In this section I try to find which of 8 crystals that contain caesium has a maximum zone-centre phonon frequency without LO shift of 269 cm⁻¹ to within 20 cm⁻¹, calculating the maximum zone-centre phonon frequency without LO shift of one candidate after another with PET-OMat-S in UPET. Since the mean atomic mass is already available for every candidate, it is given in the following table.

```
candidate,structure,mean atomic mass (u)
Cs5AgSe3,P-62m,112.15
CsMo2O6,Fd-3m,46.76
CsYHf2O6,P4/mmm,67.48
Cs2HfPCl,P-6m2,102.15
Cs2Ba3Sr3,R3m,117.58
CsPbBr3,cubic perovskite,115.96
Cs2SnPCl,P-6m2,90.19
Cs4Ni3HgF12,R-3m,56.81
```

For crystals that contain caesium, earlier results indicate that a higher mean atomic mass usually goes together with a lower maximum zone-centre phonon frequency without LO shift. This helped in deciding which candidate to try.

I started with CsYHf2O6, and its maximum zone-centre phonon frequency without LO shift comes out as 800 cm⁻¹.

Because the last result is too high, Cs2Ba3Sr3 was taken next, as its mean atomic mass of 117.58 u is higher, and the calculation gives 70 cm⁻¹.

According to a straight line through the last two results, a mean atomic mass of about 103.92 u should meet the target. The closest of the remaining crystals is Cs2HfPCl, with 102.15 u, which gives 292 cm⁻¹.

The last two results give a straight line that reaches the target at a mean atomic mass of roughly 103.75 u, and Cs5AgSe3, whose mean atomic mass of 112.15 u is nearest among those left, gives 140 cm⁻¹.

After four runs, the search ends without a match. Judging from the results so far and the rule that guided the search, the crystal we are looking for should have a mean atomic mass between 102.15 u and 112.15 u, yet none of the candidates still untried falls in that range. The closest result came from Cs2HfPCl, with 292 cm⁻¹.